### Minimum direct gap of Na2MgC2O6 (R-3) as a function of pressure

At which pressure does the minimum direct gap of Na2MgC2O6 (R-3) reach 5.59 eV, within 0.01 eV? We answer this with r2SCAN calculations in the unnamed code. Runs are restricted to 0, 2.5, 5 and 7.5 GPa, and no other settings can be requested.

A first run at 0 GPa yields 5.38 eV. 2.5 GPa is tried next and gives 5.46 eV. It was the only direction left, because the first run used an extreme setting and its value was too low. A straight line through the two latest runs hits the target near 6.6 GPa, so the next run is at 7.5 GPa. It gives 5.59 eV. This meets the target of 5.59 eV within tolerance, and the search ends after three runs in total.